Calculations with PBEsol in VASP 6.6.1 were run for Hf3Nb2WN6 (Cmmm) to find the pressure giving a lattice parameter a of 4.426 Å, within 0.004 Å. The available settings were 0, 5, 10 and 20 GPa, and no runs were made at other values.

The search began with a run at 20 GPa and a result of 4.343 Å. The value at that point was too low. Since pressure usually shortens the lattice parameters, the next run used 5 GPa, which gave 4.401 Å. A straight line through the last two runs reached the target at about -1.5 GPa. The nearest available setting was 0 GPa, which gave 4.424 Å. At 0 GPa, the value of 4.424 Å met the target of 4.426 Å. In total, three runs were needed.